Screening crystals of space group P-6m2 for a chosen value of the formation energy

Which of 12 crystals of space group P-6m2 has a formation energy of −1.7770 eV/atom, to within 0.0700 eV/atom? We calculate the formation energy with r2SCAN in VASP 6.6.1, one candidate at a time.

We already have the mean nearest-neighbour distance for each candidate from previous calculations:

<table>
<tr><th>candidate</th><th>mean nearest-neighbour distance (Å)</th></tr>
<tr><td>Y5GaN6</td><td>2.255</td></tr>
<tr><td>Mg14ZnSb</td><td>3.085</td></tr>
<tr><td>RbCdHCO3</td><td>1.701</td></tr>
<tr><td>RbZnCO3F</td><td>1.727</td></tr>
<tr><td>RbAl6Au4</td><td>2.708</td></tr>
<tr><td>Pd8SiPb3</td><td>2.628</td></tr>
<tr><td>Ba2Cu2AsP</td><td>2.760</td></tr>
<tr><td>KZnCO3F</td><td>1.682</td></tr>
<tr><td>InAgPb2</td><td>2.921</td></tr>
<tr><td>K2SnPbO4</td><td>2.215</td></tr>
<tr><td>La2Zn6SiPb3</td><td>2.821</td></tr>
<tr><td>Al3Cu12Sn</td><td>2.560</td></tr>
</table>

Among crystals of space group P-6m2, a larger mean nearest-neighbour distance has mostly gone together with a higher formation energy in earlier results, and we use this to choose.

We calculate RbAl6Au4 first and obtain −0.3743 eV/atom. That is too high, so next we take a crystal with a smaller mean nearest-neighbour distance: RbZnCO3F, whose mean nearest-neighbour distance is 1.727 Å. It gives −1.8027 eV/atom. So this crystal is the answer, matching −1.7770 eV/atom closely enough.